Search for a chosen electron affinity among sheets that contain platinum

Calculations with r2SCAN+D3(BJ) in GPAW search 11 sheets that contain platinum for an electron affinity of 5.254 eV, within 0.040 eV. One candidate is calculated at a time. For each candidate, the band gap was calculated earlier. These values appear below.

\begin{tabular}{lrr}
\hline
candidate & form & band gap (eV) \\
\hline
HfPtS4 & 2 layers & 1.15 \\
Pt2Se3S & single layer & 1.63 \\
PtSnS4 & 2 layers & 1.25 \\
PtSnSe2S2 & 2 layers & 1.32 \\
HfPt2S6 & single layer & 1.78 \\
ZrPtSn2Se8 & single layer & 0.63 \\
Zr2PtSnS8 & single layer & 1.22 \\
Pt2SnSe4S2 & 2 layers & 1.47 \\
PtSn2S6 & 2 layers & 1.71 \\
PtO2 & 3 layers & 1.77 \\
PtSe2 & single layer & 1.54 \\
\hline
\end{tabular}

The search was guided by earlier results for sheets that contain platinum. In these, the electron affinity is mostly smaller where the band gap is larger.

The search starts with Zr2PtSnS8. The result is 5.486 eV. The result is too high. The next crystal, PtSe2, has a larger band gap of 1.54 eV. It yields 4.371 eV. The last two results define a straight line. It reaches the target near a band gap of 1.29 eV. PtSnSe2S2, with 1.32 eV, is closest. It yields 4.825 eV. This lies below the target. A smaller band gap is needed. PtSnS4 has 1.25 eV and gives 5.095 eV. Of the values computed in four runs, the one for PtSnS4 (5.095 eV) came closest. By those results and the search rule, the wanted crystal should have a band gap between 1.22 eV and 1.25 eV. No untried candidate falls there, so the search ends without a result.